# Band gap of Al3GaO6 (R3) as a function of biaxial strain in the (0001) plane

Al3GaO6 (R3): the biaxial strain in the (0001) plane that gives a band gap of 5.189 eV within 0.030 eV is sought. Each run uses LDA in the unnamed code. Only -1.5, -0.75, 0, +0.75 and +1.5 % are open for calculation.

The starting run, at 0 %, yields 5.135 eV. The value falls short of the target. A probe at -0.75 % returns 5.273 eV. -0.75 % and 0 % are adjacent settings whose results enclose 5.189 eV. Neither is within tolerance, so the search stops without a match. 0 % is nearer, at 5.135 eV. By linear interpolation the target would be reached at about -0.29 %.